Which of 9 crystals of space group P6_3/mmc that contain nitrogen has a formation energy of -1.4650 eV/atom, within 0.0300 eV/atom? Candidates are calculated one by one with LDA in VASP 6.6.1.

Mean atomic mass is already known for all candidates:

| candidate | mean atomic mass (u) |
|---|---|
| MoN | 54.98 |
| WN | 98.92 |
| CrN | 33.00 |
| Ti2GaN | 44.87 |
| NbMoN2 | 54.22 |
| Ti2AlN | 34.18 |
| Ti2SiN | 34.46 |
| WMoN2 | 76.95 |
| NbN | 53.46 |

The choice follows a trend seen before in crystals of space group P6_3/mmc that contain nitrogen. A higher mean atomic mass there mostly means a higher formation energy.

1. Starting with NbMoN2, the formation energy comes out as -1.1634 eV/atom.
2. The result is above target, so Ti2SiN, with a lower mean atomic mass of 34.46 u, is next. It gives -1.5109 eV/atom.
3. This lies below the target. A crystal with a higher mean atomic mass is tried next: Ti2GaN, at 44.87 u. The result is -1.4847 eV/atom.

This crystal is the one the search was looking for.